Matching a required minimum direct gap within crystals of two elements

To find a minimum direct gap of 2.848 eV within 0.200 eV among 11 crystals of two elements, the candidates are calculated one by one with HSE06+D3 in VASP. The following table gives the known mean atomic mass of every candidate.

```
candidate  structure  mean atomic mass (u)
Sb2Se3          Pnma                    96
InSe             R3m                    97
InBr3           C2/m                    89
AsSe2             C2                    78
CO              Pnma                    14
HfS3          P2_1/m                    69
NiO2       CdI2 type                    30
C5F4          P2_1/c                    15
CO2             R-3c                    15
SnS2       CdI2 type                    61
C11F7           C2/m                    15
```

For crystals of two elements, earlier results indicate that the mean atomic mass and the minimum direct gap mostly move in opposite directions: a higher mean atomic mass tends to accompany a smaller value of minimum direct gap. The choice of candidates follows this. The calculation for Sb2Se3, taken first, yields 1.461 eV. Too low a value calls for a lower mean atomic mass, so HfS3 (69 u) follows. It gives 1.984 eV. From a linear estimate, the target corresponds to a mean atomic mass of about 24 u. The search continues with NiO2, whose mean atomic mass of 30 u is nearest, and obtains 2.834 eV. This is the crystal that was looked for, and the search ends.